Target: a surface energy of 3.1 J/m², tolerance 0.1 J/m², among 14 films with (110) faces. The calculations use PBEsol in GPAW and treat one candidate at a time.

Each candidate already has a calculated mean nearest-neighbour distance. The values are these:

| candidate | crystal structure | film | mean nearest-neighbour distance (Å) |
|---|---|---|---|
| WSi2(110) | I4/mmm | 13.6 Å | 2.5435 |
| Mg2Si(110) | antifluorite | 8.9 Å | 2.6942 |
| CsBrF(110) | I4/mmm | 6.1 Å | 2.5688 |
| ScN(110) | rock salt | 7.9 Å | 2.1445 |
| TiAlCoRh(110) | P4mm | 6.4 Å | 2.4752 |
| ScCoSn(110) | Fmmm | 6.8 Å | 2.5375 |
| MnFeNiPd(110) | Pmm2 | 6.4 Å | 2.4786 |
| VFe(110) | CsCl type | 6.0 Å | 2.3989 |
| Mo(110) | bcc | 11.1 Å | 2.6381 |
| TiCo(110) | CsCl type | 10.4 Å | 2.4712 |
| In2TeS(110) | Pmn2_1 | 7.8 Å | 2.6966 |
| Ti2CuRu(110) | P4/mmm | 6.5 Å | 2.5564 |
| YAuSn(110) | half-Heusler | 11.7 Å | 2.8329 |
| PbS(110) | rock salt | 8.3 Å | 2.7199 |

In films with (110) faces, a larger mean nearest-neighbour distance usually comes with a lower surface energy, according to earlier results. The search relies on this.

We start with WSi2(110). Its surface energy comes out as 2.5 J/m².

That is too low, so the next candidate has a smaller mean nearest-neighbour distance: TiAlCoRh(110), at 2.4752 Å. It gives 1.9 J/m².

For TiAlCoRh(110), the value moves the wrong way. The mean nearest-neighbour distance alone does not settle the outcome. Since the value is too low, we choose VFe(110), whose mean nearest-neighbour distance is smaller at 2.3989 Å. Its result is 2.7 J/m².

The result falls short of the target. We move to a smaller mean nearest-neighbour distance and pick ScN(110) (2.1445 Å), which gives 3.1 J/m².

The value falls within the tolerance, which makes this the crystal the search looks for.